The aim is to identify, among 10 crystals of space group Pm, a crystal whose minimum direct gap is 1.666 eV within 0.070 eV. Candidates are calculated sequentially with PBEsol, using SIESTA.

Values of volume per atom for the candidates, as obtained in earlier calculations, are collected below.

```
candidate      volume per atom (Å³)
MgZn3O4                       11.85
Hf5GeN8                       15.16
Si5SnN8                       11.37
Al2Ga2Sb3As                   27.72
Zr3Si3N8                      13.57
Si3Ge3N8                      11.55
BaPbC2S2N2Cl2                 21.36
V3In3N8                       14.68
Pb2SeSO6                      14.93
ScAlGa2N4                     11.93
```

The selection relies on a trend seen in earlier results for crystals of space group Pm: a larger volume per atom mostly accompanies a smaller minimum direct gap.

The search begins with Si3Ge3N8, which gives 3.303 eV. Since the value exceeds the target, the search moves to a larger volume per atom and takes BaPbC2S2N2Cl2 (21.36 Å³). Its result is 2.853 eV. This is above the target, so a crystal with a larger volume per atom is taken next: Al2Ga2Sb3As, with a volume per atom of 27.72 Å³. It gives 0.203 eV. With a target of 1.666 eV, the search yields no match after three runs. The results and the guiding rule indicate a volume per atom between 21.36 Å³ and 27.72 Å³ for the wanted crystal, but the untried candidates all lie outside this interval. The result nearest to it was that of BaPbC2S2N2Cl2, 2.853 eV.